Here the aim is to adjust the pressure until the volume per atom of Cu (fcc) comes within 0.07 Å³ of 11.60 Å³. Each run is a calculation with PBE in the unnamed code. In the present case, a calculation can be run at -1, 0, 2.1, 4.5, 9, 22.5 and 30 GPa only.

Our starting point is 0 GPa, which gives 11.96 Å³. The value so far is too high. We know that pressure lowers the volume per atom, so the next setting to try is 9 GPa. It gives 11.31 Å³. The last two runs define a straight line, which crosses the target at approximately 5.0 GPa. At the nearest available setting, 4.5 GPa, we obtain 11.61 Å³. The value agrees with the target of 11.60 Å³ within the tolerance, which concludes the search after three runs.